Of 12 crystals that contain phosphorus, one with a static permittivity of 5.79, within 0.20, is sought. Each candidate is calculated in turn with LDA in VASP 6.6.1. The table lists the band gap of each candidate as obtained in earlier calculations.

| candidate | structure | band gap (eV) |
|---|---|---|
| AlP | wurtzite | 1.8 |
| BPO4 | P3_121 | 7.2 |
| AlPO4 | P3_121 | 5.7 |
| Al2InP3 | P3m1 | 1.1 |
| BP | wurtzite | 0.8 |
| GaPO4 | P3_121 | 4.7 |
| AgPN2 | I-42d | 2.1 |
| Al2InP3 | I-4m2 | 1.4 |
| Li3PS4 | I-42m | 2.7 |
| Al2AsP | P-4m2 | 1.1 |
| Al3AsP2 | I-4m2 | 1.3 |
| BP | zinc blende | 1.2 |

Among crystals that contain phosphorus, a larger band gap has mostly gone with a lower static permittivity in earlier results. The choice of candidate follows this trend.

Run 1, Al3AsP2: 10.79. Too high, so a crystal with a larger band gap is next: GaPO4, with band gap 4.7 eV. It gives 5.94. The target is 5.79, and this crystal meets it. Total: two runs.